The aim was to find the biaxial strain in the (001) plane at which the in-plane stress of Zn3CdTe2Se2 (Pm) reached -2.42 GPa, within 0.20 GPa. This was done with r2SCAN calculations in VASP. The calculations were restricted to the settings -2.4, -1.2, +1.2 and +2.4 %, and no other values were accessible.

The first run, at +2.4 %, gave 2.19 GPa. The result up to this point had been too high. As more stretching needs more tensile stress, -1.2 % lay on the side that should correct this, and it gave -1.16 GPa. A linear estimate from the last two runs put the target at about -2.6 %, so the next run was made at the nearest available setting, -2.4 %. It gave -2.31 GPa. The result lay within the tolerance of the target, so the search for -2.42 GPa was complete after three runs.